Which biaxial strain in the (100) plane gives SnSiO4 (Cmmm) the band gap we want

The question is at which biaxial strain in the (100) plane the band gap of SnSiO4 (Cmmm) reaches 1.952 eV, within 0.030 eV. I answered it with LDA calculations in FLEUR MaX-R8.1. Before these calculations, the structures were relaxed with PBE. Any run would have to use one of -1.6, -0.8, 0, +0.8 and +1.6 %.

The first run, at 0 %, gives 1.712 eV. This is too low. I needed a second point to see the direction. At +1.6 % I get 1.451 eV.

The linear estimate from the last two runs is about -1.47 %. I used -1.6 %, the closest setting, and got 1.958 eV. This one is within the tolerance. The search is finished.

For reference, this is the full list of runs in order.

```
strain (%),band gap (eV)
0,1.712
1.6,1.451
-1.6,1.958
```